Tuning the transverse strain of SiGe3Sn2N8 (Pm) by strain along [001] under uniaxial stress

Task: find the strain along [001] under uniaxial stress at which the transverse strain of SiGe3Sn2N8 (Pm) reaches 0.228 %, within 0.050 %. Calculations with PBEsol in VASP 6.6.1 answer this. The available settings are -2, -1, +1 and +2 %, and nothing in between can be run.

The first run, at +1 %, gives -0.246 %. Current value: too low. It is known that a crystal that is stretched in one direction usually shrinks across it. Accordingly, -2 % comes next and gives 0.507 %. A straight line through the last two runs reaches the target near -0.9 %. The nearest available setting is -1 %, which gives 0.242 %. This lies within the tolerance. Done in three runs.